Target: a volume per atom of 12.612 Å³ for B5As2P3 (R3m), within 0.030 Å³. To get there, the biaxial strain in the (0001) plane is changed and each run is calculated in VASP 6.6.1 with SCAN. We can set up runs at 0, +1, +2 and +3 % and at no other setting.

The first setting tried is +3 %, which gives 13.063 Å³. Current value too high. As stretching a crystal usually gives it more volume, +2 % is the setting to try now. It gives 12.833 Å³. The last two runs, joined by a straight line, put the target near +1.0 %. Next is +1 %, the nearest available, with 12.606 Å³. This meets the target of 12.612 Å³. Search ends.

The table gives every run from this search, in order of execution.

```
strain (%)  volume per atom (Å³)
3                         13.063
2                         12.833
1                         12.606
```